To find out at which biaxial strain in the (001) plane the volume per atom of Al2GeSe (I-42d) equals 23.574 Å³ within 0.030 Å³, a series of PBEsol runs was made in GPAW. We only have calculations at -2.4, -1.6, -0.8 and 0 %, so those are the settings to choose from.

The first run, at 0 %, gives 23.762 Å³.

The value so far is too high. Since stretching a crystal usually gives it more volume, the next setting to try is -0.8 %, which gives 23.568 Å³.

This is close enough to the target of 23.574 Å³, and the search ends after two runs.